# Screening of crystals of space group I4/mmm that contain silicon for a target value of density

The aim is to identify which of 12 crystals of space group I4/mmm that contain silicon has a density of 9.77 g/cm³, within 0.20 g/cm³. The density is calculated for one candidate at a time with rev-vdW-DF2 in CP2K. The mean atomic mass is known for all candidates, as shown in the table.

```
candidate  mean atomic mass (u)
SrAg2Si2                     72
HfCo2Si2                     71
ScCo2Si2                     44
MoSi2                        51
NbSi2                        50
Ca2SiO4                      25
WSi2                         80
ZrCo2Si2                     53
SrPd2Si2                     71
LuFe2Si2                     69
Pt2Si                       139
YFe2Si2                      51
```

Among crystals of space group I4/mmm that contain silicon, a higher mean atomic mass has mostly been found together with a higher density in earlier results, and the search is guided accordingly.

SrAg2Si2 was calculated first and yielded 5.87 g/cm³.

As the last result is too low, Pt2Si, with a higher mean atomic mass (139 u), was calculated next and gave 14.75 g/cm³.

To bring the value down, the search moved to a lower mean atomic mass: WSi2, with 80 u, gave 9.72 g/cm³.

The value falls within the tolerance, so the search was stopped at this crystal.